Selecting from films that contain thallium by minimum direct gap

Question: which of 9 films that contain thallium has a minimum direct gap of 2.8 eV, within 0.1 eV? The minimum direct gap is calculated one candidate at a time with PBE in Quantum ESPRESSO 7.5.

The table lists the mean nearest-neighbour distance of each candidate, taken from earlier calculations.

| candidate | crystal structure | film | mean nearest-neighbour distance (Å) |
|---|---|---|---|
| TaTlS3(010) | Pnma | 3.5 Å | 2.41 |
| AlGaTlP3(010) | Imm2 | 6.0 Å | 2.42 |
| ScTlS2(11-20) | P6_3/mmc | 5.7 Å | 2.61 |
| CsTlI2(10-10) | P-3m1 | 4.5 Å | 3.52 |
| TlCl(001) | rock salt | 16.3 Å | 3.14 |
| CsTlICl(110) | P4mm | 7.0 Å | 3.15 |
| TlBi(110) | zinc blende | 5.0 Å | 3.00 |
| TlBr(001) | rock salt | 10.2 Å | 3.31 |
| VTlC2(11-20) | R3m | 5.2 Å | 1.96 |

For films that contain thallium, earlier results link mean nearest-neighbour distance and minimum direct gap: where the mean nearest-neighbour distance is larger, the minimum direct gap is mostly larger as well. This sets the order of the search.

The search starts at AlGaTlP3(010), which gives a minimum direct gap of 0.9 eV.

The result is too low. Moving to a larger mean nearest-neighbour distance, TlBr(001) at 3.31 Å gives 2.6 eV.

Linear estimate: target near mean nearest-neighbour distance 3.41 Å. CsTlI2(10-10), at 3.52 Å, is closest among those left and gives 2.8 eV.

This crystal is the one that was looked for, and the search ends.